Tuning the biaxial strain in the (001) plane to reach a chosen band gap in CsSnBrCl2 (P4/mmm)

The goal is a band gap of 0.70 eV for CsSnBrCl2 (P4/mmm), within 0.02 eV. We look for the biaxial strain in the (001) plane that gives it. The runs use SCAN in VASP. The catch is that runs exist for 0, +1, +2 and +3 % and for nothing in between.

We start at +1 %. The result is 0.85 eV. We are above the target. To learn which way to move, we run at +3 %. The result is 1.11 eV. Draw a straight line through the last two runs. It hits the target at about -0.2 %. The nearest setting we can use is 0 %, and it gives 0.69 eV. This meets the target 0.70 eV within the tolerance. No more runs are needed.